Finding the wanted minimum direct gap among crystals that contain germanium

The question is which of 9 crystals that contain germanium has a minimum direct gap of 3.72 eV, within 0.10 eV. I calculate the minimum direct gap with PBE in CP2K, one candidate at a time. Before these calculations, PBEsol serves to relax the crystal structures. I start from the known mean atomic mass of the candidates, listed here.

```json
[
  {"candidate": "Si3Ge3Sn2 (Cm)", "mean atomic mass (u)": 67.45},
  {"candidate": "Mg2SiGeN4 (Pc)", "mean atomic mass (u)": 25.67},
  {"candidate": "Ge2SnO6 (C2/c)", "mean atomic mass (u)": 40.00},
  {"candidate": "Ge2SnTe2Se (P3m1)", "mean atomic mass (u)": 99.69},
  {"candidate": "WGe3Pb3O12 (R3)", "mean atomic mass (u)": 63.96},
  {"candidate": "Zn2GeO4 (I-42d)", "mean atomic mass (u)": 38.20},
  {"candidate": "SiGeSn2O8 (C2)", "mean atomic mass (u)": 38.84},
  {"candidate": "CsTlGe2Cl6 (P4/mmm)", "mean atomic mass (u)": 69.53},
  {"candidate": "In2GeSnO7 (Cm)", "mean atomic mass (u)": 48.45}
]
```

I let earlier results for crystals that contain germanium guide the choice. In those, the minimum direct gap is mostly smaller where the mean atomic mass is higher. My first calculation is for SiGeSn2O8 and gives 2.79 eV. Too low, so I move to a lower mean atomic mass. Mg2SiGeN4 has 25.67 u and comes out at 3.71 eV. It falls within the tolerance, so this crystal is the one, found after two runs.